Among 9 crystals that contain carbon, one is sought whose minimum direct gap lies within 0.300 eV of 1.874 eV. The minimum direct gap is obtained candidate by candidate from r2SCAN+rVV10 calculations in the unnamed plane-wave code.

The following table gives, for each candidate, the formation energy as found in earlier calculations.

```
candidate        structure  formation energy (eV/atom)
Si6PbC7                R3m                        0.03
CO2                   Pa-3                       −1.41
Si6GeC7                R3m                       −0.26
SiCO4                 Cmmm                       −1.05
C4S3Cl4                P-1                       −0.02
TeH5C9ClO              P-1                       −0.09
CO2                   Pnma                       −1.40
CO2                   Cmce                       −1.40
PbH22C16Br6N2F2        P-1                       −0.35
```

In earlier results for crystals that contain carbon, those with a higher formation energy have mostly shown a smaller minimum direct gap. The search makes use of this.

For CO2 (Cmce), the first candidate, the minimum direct gap comes out at 7.806 eV. The value lies above the target, so C4S3Cl4, whose formation energy of −0.02 eV/atom is higher, is calculated next, giving 2.032 eV. That result is within the tolerance, and this crystal is therefore the one sought.